Choosing among crystals that contain cadmium by their effective electron masses

Problem: find a crystal among 10 crystals that contain cadmium with an effective electron mass of 0.12 mₑ, within 0.01 mₑ. Method: calculate the effective electron mass with PBE in VASP 6.6.1, candidate by candidate. The table below lists the band gap of every candidate, taken from earlier calculations.

```
candidate      structure  band gap (eV)
Li2Nb2CdO7        I4/mmm           1.70
Mg2Cd4Se5S          P3m1           0.95
Mg2Zn3CdO6            Pm           1.22
Rb2CdHgF6          Fm-3m           1.68
Mg3CdO4            P-4m2           1.72
MgZnCd2Sn4O12         R3           1.34
Mg7CdO8             P2/m           2.96
ZnCdW2O8              P2           2.92
Mg2ZnCdO4           Amm2           1.50
MgCd2HgTe4          Amm2           0.34
```

For crystals that contain cadmium, earlier results show that band gap and effective electron mass mostly rise together: a larger band gap usually means a larger effective electron mass. The choice follows from this. The first candidate is Mg7CdO8, with an effective electron mass of 0.34 mₑ. The result is above the target. We therefore turn to a crystal with a smaller band gap, namely ZnCdW2O8 (2.92 eV), and obtain 1.71 mₑ. With ZnCdW2O8, the value moved away from the target instead of towards it. This shows that the band gap does not settle the matter alone, and the search continues. To bring the value down, we pick a crystal whose band gap is smaller: MgCd2HgTe4, at 0.34 eV. The result is 0.04 mₑ. The result is below the target. We therefore turn to a crystal with a larger band gap, namely Mg2Cd4Se5S (0.95 eV), and obtain 0.12 mₑ. Since this result lies within the tolerance, this crystal is the one sought.